The aim here is to find the biaxial strain in the (001) plane at which the strain normal to the plane of ZrTi3O8 (P-4m2) comes to 3.439 %, within 0.300 %. Each step is a PET-MAD-S 1.6+D3(BJ) calculation run in UPET. Calculations are available only at -2.4, -1.2, +1.2 and +2.4 %, so the answer has to be one of these settings.

Starting at -1.2 %, we find 1.680 %. With the value too low, the relevant fact is that a crystal that is stretched in a plane usually gets thinner across it. Accordingly the next run uses -2.4 %, giving 3.528 %. This is within the tolerance, so the search ends here.